At which biaxial strain in the (0001) plane does the mean nearest-neighbour distance of Ga3AsP2 (P3m1) reach 2.3564 Å, within 0.0010 Å? You answer this with PBEsol calculations in VASP. You can run the calculation only at -2.25, -1.5, -0.75 and 0 %.

Run one uses 0 % and returns 2.3673 Å. So far the result is too high. We know that stretching a crystal usually moves its atoms apart. This tells us which side to search, and the next run uses -0.75 %, which gives 2.3624 Å.

A straight line through the last two runs reaches the target at about -1.67 %. The nearest available setting is -1.5 %, which gives 2.3560 Å. With this result the search is complete.

All runs from the steps above appear in the next table, in the order in which they were made.

```
strain (%)	mean nearest-neighbour distance (Å)
0	2.3673
-0.75	2.3624
-1.5	2.3560
```